### Finding the share of C replaced by N that gives HfC (rock salt) a chosen bulk modulus

The aim is to find the share of C replaced by N that brings the bulk modulus of HfC (rock salt) to 249.9 GPa, to within 2.0 GPa. Each run is a calculation with PBE in Quantum ESPRESSO. Calculations are available only at 0, 25, 50, 75 and 100 %.

A first run at 75 % yields 263.5 GPa. Too high so far. A second run at 25 % is needed to see which way to go, and it gives 248.6 GPa. Since the value is now within the tolerance, no further runs are needed. The search took two runs in all.